## Finding the biaxial strain in the (100) plane that gives MnCoPd2 (Pmmm) a chosen mean nearest-neighbour distance

The question is this. At what biaxial strain in the (100) plane does the mean nearest-neighbour distance of MnCoPd2 (Pmmm) reach 2.6575 Å, within 0.0030 Å? We answer it with PBE calculations in VASP. Bear in mind that the runs are limited to -1.2, 0, +1.2 and +2.4 %.

At +1.2 %, the starting point, the value is 2.7014 Å. So far the value is too high. Since stretching a crystal usually moves its atoms apart, the search moves to 0 %. The result is 2.6801 Å. A straight line through the last two runs reaches the target at about −1.3 %. The nearest setting available is −1.2 %. It gives 2.6579 Å. That is close enough to 2.6575 Å. The search stops after three runs.